This memo sets out a search among 12 crystals that contain lanthanum for a maximum zone-centre phonon frequency without LO shift of 720 cm⁻¹ within 30 cm⁻¹, calculating one candidate at a time with SevenNet-l3i5 in SevenNet. The mean nearest-neighbour distance of each candidate is known from earlier calculations and is listed below.

| candidate | structure | mean nearest-neighbour distance (Å) |
|---|---|---|
| LaYCu2Sb4 | P4mm | 2.9175 |
| La2AlFeO6 | P4/mmm | 2.0670 |
| La2FeCoO6 | P4/mmm | 2.1015 |
| NaLaRu2O6 | P4/mmm | 2.1236 |
| LaCeTa2Se2 | P4mm | 2.8894 |
| LaInAu2O4 | C2/m | 2.1082 |
| LiLaTi4Pb2O12 | I4/mmm | 2.1165 |
| LaAs3O9 | C222_1 | 1.7546 |
| Ba2LaNbSe6 | C2/m | 2.7658 |
| Ba3LaSi8 | Cmmm | 2.7099 |
| RbLaZr2O6 | P4/mmm | 2.2589 |
| LaSiGe | I-4m2 | 2.7039 |

Earlier results for crystals that contain lanthanum show that those with a larger mean nearest-neighbour distance mostly have a lower maximum zone-centre phonon frequency without LO shift. This guides the choice of candidates.

1. Starting with LiLaTi4Pb2O12, the maximum zone-centre phonon frequency without LO shift comes out at 817 cm⁻¹.
2. Being too high, this points towards a larger mean nearest-neighbour distance. The candidate RbLaZr2O6, with a mean nearest-neighbour distance of 2.2589 Å, gives 729 cm⁻¹.

The result lies within tolerance of the target of 720 cm⁻¹, so the search closes with this crystal.